We seek the thickness of a film with (110) faces at which Hf3TiC4 (P4/mmm) attains a surface energy of 1.905 J/m² to within 0.007 J/m², determining it through PBEsol calculations in VASP. Calculations are available only at 4.5, 6.8, 9.1 and 11.4 Å, so the answer has to be drawn from these settings.

At 11.4 Å, the initial calculation yields 1.881 J/m². A value that is too low at the very end of the range leaves only the settings on one side to be tried, and the search accordingly moved to 6.8 Å, where the result was 1.925 J/m².

The target lies between the results at 6.8 Å and 11.4 Å, so the next run is made at 9.1 Å, in between, and gives 1.906 J/m². Since this meets the target of 1.905 J/m² within the tolerance, the search ended here, having required three runs in all.